Calculations with optB88-vdW in VASP are run on 12 crystals that contain gallium in turn. The aim is a band gap of 0.87 eV. The tolerance is 0.20 eV. Before these calculations, the structures had been relaxed with PBEsol.

For all candidates, the mean atomic mass is known in advance. It is listed in the following table.

```
candidate           mean atomic mass (u)
ScGaCu2O4 (P-3m1)                     38
Ga2InBiO6 (R3)                        56
AlGa2As3 (Imm2)                       65
AlGa3In2Sb6 (P31m)                   100
ScGaO3 (R3c)                          33
Ga2CO (R3m)                           42
Ga2Tl2Te3Se (Fmm2)                   126
Li2AlGaSe4 (Pc)                       53
Mn4AlGaC2 (P-6m2)                     43
AlGaAg2S4 (I-42m)                     55
Al3GaO6 (R3)                          25
Al2GaInO6 (Cm)                        33
```

Earlier results cover crystals that contain gallium. They show that a higher mean atomic mass mostly comes with a smaller band gap. The workflow uses this to pick candidates.

1. Candidate one is Ga2InBiO6. It yields 1.66 eV.
2. The value exceeds the target. A crystal with a higher mean atomic mass is chosen next: AlGa2As3, at 65 u. It gives 0.77 eV.

This crystal is the one that was looked for. The search ends here.